To find the shear strain between [110] and [001] that brings the mean nearest-neighbour distance of Si4SnC5 (I-4m2) to 1.9320 Å (within 0.0008 Å), I ran a series of PBE calculations with VASP 6.6.1. The settings available are 0, +1.12, +2.25 and +3.38 %. No other values can be run.

The run at 0 % is the starting point, and it yields 1.9338 Å.

Too high on the first try, and that try was already at one end of the range. So the remaining candidates all lie on one side, and the next run uses +1.12 %, giving 1.9298 Å. So the search finishes without a setting that works. The target 1.9320 Å lies between the values for the adjacent settings 0 % and +1.12 %, and neither is within tolerance. 0 % is the nearer of the two at 1.9338 Å. Drawing a straight line between them gives an estimate of about +0.5 %.